Among 11 crystals of space group C2, one with a density of 2.75 g/cm³ (tolerance 0.10 g/cm³) is sought. Each candidate is calculated in turn with PBEsol in Quantum ESPRESSO 7.5. The table gives the known mean atomic mass for every candidate.

```
candidate	mean atomic mass (u)
Si2GeSnO8	31.29
HfWO5	63.19
CsAlSiO4	36.00
AlAgAs2P2	57.77
Si6GeSnO16	25.66
AlGaP2O8	23.89
K2GePbO4	52.75
ZrTi2VSi6Ge2	45.97
TaNbAl6	54.47
ZrSi2Ge3N8	34.10
Al2GaIn2As5	72.79
```

The choice is guided by earlier results for crystals of space group C2: a higher mean atomic mass mostly means a higher density. Al2GaIn2As5 comes first and yields 4.88 g/cm³. Above the target, so a lower mean atomic mass is needed: K2GePbO4, at 52.75 u, gives 5.03 g/cm³. The rule of thumb fails for K2GePbO4: its result is further from the target. Mean atomic mass does not settle it, so the search continues. To come down, the search turns to a lower mean atomic mass: Si2GeSnO8 (mean atomic mass 31.29 u) yields 3.42 g/cm³. Too high. Next is Si6GeSnO16, whose mean atomic mass is lower (25.66 u). Result: 2.80 g/cm³. So this crystal is the one sought.